**Biaxial strain in the (0001) plane as a control on the in-plane stress of Sc2P3H3O9 (P6_3/m)**

The task was to find the biaxial strain in the (0001) plane that brought the in-plane stress of Sc2P3H3O9 (P6_3/m) to 0.50 GPa, within 0.05 GPa. Calculations were done with r2SCAN in the unnamed plane-wave code. The search was limited to the settings for which runs were possible, namely -1.5, -0.75, +0.75 and +1.5 %.

At -0.75 %, the first result was -0.18 GPa. Because more stretching needs more tensile stress, and the value so far was too low, we moved to +0.75 %. It gave 0.29 GPa. A linear estimate from the last two runs put the target near +1.42 %, so we ran at +1.5 %, the closest setting available. It gave 0.52 GPa. This met the target of 0.50 GPa within the tolerance after three runs in total.